We look for the pressure at which PtS (P4_2/mmc) has an elastic constant C12 of 92.84 GPa, within 2.00 GPa. All runs use PBEsol in Quantum ESPRESSO. Calculations can be run at 0, 2.5, 5, 7.5 and 10 GPa and at no other settings.

The first run, at 0 GPa, gives 66.41 GPa. Since the first run, at an extreme setting, came out too low, settings on only one side are left. Next: 5 GPa, giving 83.93 GPa.

The last two runs, joined by a straight line, point to about 7.5 GPa. The nearest setting available is 7.5 GPa, which gives 92.48 GPa. This is close enough to the target, and the search ends after three runs.